Using PBEsol in Quantum ESPRESSO 7.5, we calculate the minimum direct gap of 11 crystals that contain phosphorus one after another until one reaches 0.35 eV within 0.06 eV. We use crystal structures that were previously relaxed with LDA. The following table gives the mean atomic mass of each candidate, available before the search.

| candidate | mean atomic mass (u) |
|---|---|
| Al3AsP2 (I-4m2) | 36.30 |
| In3AsP2 (I-4m2) | 80.22 |
| Ga3AsP2 (I-4m2) | 57.67 |
| Al3AsP2 (Imm2) | 36.30 |
| Ga3AsP2 (Imm2) | 57.67 |
| Ba2PCl (R-3m) | 85.27 |
| Al3GaAsP3 (R3m) | 39.81 |
| Al3As2P (Imm2) | 43.63 |
| Ga3As2P (Imm2) | 65.00 |
| In3AsP2 (Imm2) | 80.22 |
| Al2InP3 (I-4m2) | 43.62 |

Earlier results for crystals that contain phosphorus show that those with a higher mean atomic mass mostly have a smaller minimum direct gap, and this trend guides the choice among the candidates.

For Al3AsP2 (I-4m2), the first candidate, we obtain a minimum direct gap of 1.73 eV. The value exceeds the target, and we choose In3AsP2 (I-4m2), whose mean atomic mass is higher at 80.22 u. It gives 0.32 eV. The result identifies this crystal as the one sought.